**Biaxial strain in the (001) plane as a control on the mean nearest-neighbour distance of Mg2Sn (antifluorite)**

This search targets a mean nearest-neighbour distance of 2.9337 Å, within 0.0020 Å, for Mg2Sn (antifluorite). The variable is the biaxial strain in the (001) plane, and PBEsol calculations in the unnamed code supply each value. We restrict the runs to -1, 0, +1 and +2 %, and no intermediate settings are computed.

Starting at +2 %, we find 2.9458 Å. The current result is too high, and stretching a crystal usually moves its atoms apart. The next run therefore uses 0 % and yields 2.9212 Å. The two most recent runs define a straight line that meets the target at about +1.0 %. The run at +1 %, the nearest available setting, gives 2.9333 Å. This is within the tolerance of the target value, so the search ends.